**Which pressure gives the wanted lattice parameter a for SnPbSeO2 (I4mm)**

Question: at which pressure does the lattice parameter a of SnPbSeO2 (I4mm) come to 3.638 Å, within 0.004 Å? I answer it with PBEsol calculations in VASP. I have no settings other than 0, 3, 6 and 9 GPa to work with.

Starting point 0 GPa. Result: 3.723 Å. So far the result is too high. I know that pressure usually shortens the lattice parameters. That points to 6 GPa, and there I got 3.665 Å. From a straight line through the last two runs: about 8.8 GPa. Next run at 9 GPa, the closest I can use. Result: 3.639 Å. That meets the target of 3.638 Å, and I end the search.